In this protocol the volume per atom of 10 crystals that contain scandium is calculated one crystal after the other with PET-MAD-S 1.6 in UPET 0.3.1 until one of them reaches 11.8 Å³ within 0.6 Å³. Already available for every candidate is the mean atomic mass, listed in the following table.

```
candidate,mean atomic mass (u)
Sc2Ge2Te5 (Cm),97.0
Sc2GeTe2Se2 (I-4m2),82.2
Lu3ScAg4 (Im-3m),125.2
ScVN2 (R-3m),31.0
YSc2AlN4 (Cm),32.7
ScZnInO4 (R3m),41.3
YSc3GaN5 (Cm),36.4
ScZr5VTe2 (Amm2),89.7
YSc4Al2InN8 (Cm),34.3
ScPt (CsCl type),120.0
```

Earlier results for crystals that contain scandium show that those with a higher mean atomic mass mostly also have a larger volume per atom, and this guides the choice of the next candidate. The first candidate is ScZr5VTe2, for which the volume per atom comes out as 21.7 Å³. To bring the value down toward the target, a crystal with a lower mean atomic mass is chosen next: YSc4Al2InN8, at 34.3 u, which gives 13.9 Å³. Since the result lies above the target, we turn to a crystal with a lower mean atomic mass, namely ScVN2 at 31.0 u. It gives 9.7 Å³. The result is below the target, so we continue with YSc2AlN4, a candidate with a higher mean atomic mass (32.7 u), and obtain 11.4 Å³. With this value inside the tolerance, the crystal sought has been found, and the search ends after four runs.